For BiSbO4 (Cmmm), we searched for the biaxial strain in the (001) plane that brings the volume per atom to 15.053 Å³, allowing a deviation of 0.030 Å³, using MACE-MPA-0 as implemented in MACE 0.3.16. Runs are available at -1.6, -0.8, 0, +0.8 and +1.6 % and at no other settings.

The first run, at 0 %, gives 14.742 Å³. The value so far is too low. Since stretching a crystal usually gives it more volume, the next run moved to +0.8 %, which gave 14.895 Å³. From a straight line through the last pair of results, the target should be reached near +1.63 %. The nearest setting available to us is +1.6 %, and it yields 15.054 Å³. The result falls within the tolerance, so this setting is the one we keep.